Selection by minimum direct gap within crystals that contain gallium

Which of 12 crystals that contain gallium has a minimum direct gap of 0.5 eV, to within 0.1 eV? To answer this, candidates are calculated one after another with r2SCAN, using VASP. The structures used here were relaxed beforehand with LDA. For all candidates the mean atomic mass is available in advance. The values are as follows.

```
candidate	structure	mean atomic mass (u)
AlGa2InS6	R3	47
GaIn2Sb3	Imm2	111
AlGa5AsP5	Cm	50
GaIn2As3	Imm2	87
La2ScGaO6	P4/mmm	49
Ga2InSb3	Imm2	103
GaInCu2O4	P2/m	47
RbGaF4	I-4m2	39
MgGaInO4	R3m	39
GaAuC2O6	R-3	39
Ga3AlAs4	Cm	67
Al2GaN3	P6_3mc	28
```

Among crystals that contain gallium, earlier results indicate that a higher mean atomic mass mostly goes with a smaller minimum direct gap. The selection of candidates is guided accordingly. The search started from MgGaInO4, for which the calculated minimum direct gap is 3.1 eV. Because the result is too high, a candidate with a higher mean atomic mass followed, namely Ga3AlAs4 with 67 u. The calculated value is 1.2 eV. Since the value exceeds the target, the next candidate was chosen with a higher mean atomic mass. This is GaIn2As3, at 87 u, and the result was 0.4 eV. This identifies the crystal sought, and no further candidates need to be examined.